## Adjustment of share of Cl replaced by H to set the lattice parameter a of NaCl (rock salt)

The share of Cl replaced by H is sought at which NaCl (rock salt) has a lattice parameter a of 5.426 Å, with a tolerance of 0.030 Å. Calculations with PET-OMAD-S in UPET decide the question. Runs can be performed at 0, 25, 50, 75 and 100 %, and at no other setting.

Starting at 0 %, the result is 5.610 Å.

An extreme setting was used first and gave a value above the target. The search is thus confined to the settings on the opposite side, of which 50 % is taken next. It yields 5.378 Å.

With the target enclosed between the values at 0 % and 50 %, the next setting is 25 %, which lies between them. It yields 5.509 Å.

The target 5.426 Å is bracketed by the results for the adjacent settings 25 % and 50 %, and neither result is within the tolerance. Of the two, 50 % comes closer, at 5.378 Å. Interpolating linearly, the target would be reached near 41 %.

The following table lists each run described above, in the order performed.

```
share replaced (%)  a (Å)
0                   5.610
50                  5.378
25                  5.509
```